### Screening indium-doped crystals by substitution energy

Among 10 indium-doped crystals, which one reaches a substitution energy of 0.82 eV, within 0.10 eV? Calculations with r2SCAN in VASP 6.6.1 go through them one at a time. From previous calculations, the change in volume per atom of every candidate is known. The table lists them.

```
candidate   crystal structure                      defect  change in volume (%)
TiGeO4                   Cmmm  In-doped, cell of 24 atoms                 4.635
Mg3ZnGe2O8               R-3m  In-doped, cell of 28 atoms                 3.739
Zn2TeSe                   R3m  In-doped, cell of 28 atoms                 3.064
Co2NiS4                spinel  In-doped, cell of 28 atoms                 4.974
Al4Ga2P3N3               P3m1  In-doped, cell of 48 atoms                 1.060
SrHfSb2Te2               P4mm  In-doped, cell of 24 atoms                 0.837
Cu2AgSn                 P-6m2  In-doped, cell of 32 atoms                 0.171
Al3Ru2                 I4/mmm  In-doped, cell of 45 atoms                 1.212
SiGeO4                   Cmmm  In-doped, cell of 24 atoms                 5.489
CdSiAs2                 I-42d  In-doped, cell of 32 atoms                 0.772
```

For indium-doped crystals, earlier data suggest the change in volume per atom and the substitution energy mostly rise together: a larger change in volume per atom usually means a higher substitution energy. This steers the search.

The search opens with In-doped Cu2AgSn, and the result is −0.11 eV.

That is too low, so a crystal with a larger change in volume per atom is next: In-doped Al3Ru2, whose change in volume per atom is 1.212 %. It gives 2.01 eV.

A linear estimate from the last two results points to a change in volume per atom of about 0.628 %. The closest remaining candidate is In-doped CdSiAs2 (0.772 %), which gives 0.83 eV.

This crystal fits the target, and the search ends here.